Task: find the pressure at which the density of K3W4O12 (Im-3m) reaches 7.83 g/cm³, within 0.02 g/cm³. Calculations use r2SCAN in the unnamed plane-wave code. The calculations cover 0, 4, 8, 12 and 16 GPa. No other settings are available.

The first run is at 4 GPa. It gives 7.48 g/cm³. The value so far is too low. Since pressure raises the density, the next setting is 8 GPa. It gives 7.60 g/cm³. A straight line through the last two runs reaches the target at about 15.7 GPa. The nearest available setting is 16 GPa. It gives 7.82 g/cm³. This falls within the tolerance, and the search is done.